## Setting the thickness of a film with (001) faces to match a wanted mean nearest-neighbour distance for Pd (fcc)

The question here is at which thickness of a film with (001) faces the mean nearest-neighbour distance of Pd (fcc) reaches 2.7733 Å, within 0.0010 Å. We answer it with PBE calculations in Quantum ESPRESSO. Calculations are possible at 3.9, 5.9, 7.9 and 9.8 Å, and at no other settings.

The first run, at 3.9 Å, gives 2.7463 Å. With the first run at the end of the range already too low, every remaining candidate lies on one side. The workflow picks 5.9 Å and obtains 2.7696 Å.

The direction is right and the step was too short. Going on to 7.9 Å, we get 2.7698 Å. We keep going the same way, now to 9.8 Å, since the last step did not reach the target. The result is 2.7739 Å. This is within the tolerance of the target, so the search stops here.

All runs are summarised in the following table, kept in the order in which they ran.

| thickness (Å) | mean nearest-neighbour distance (Å) |
|---|---|
| 3.9 | 2.7463 |
| 5.9 | 2.7696 |
| 7.9 | 2.7698 |
| 9.8 | 2.7739 |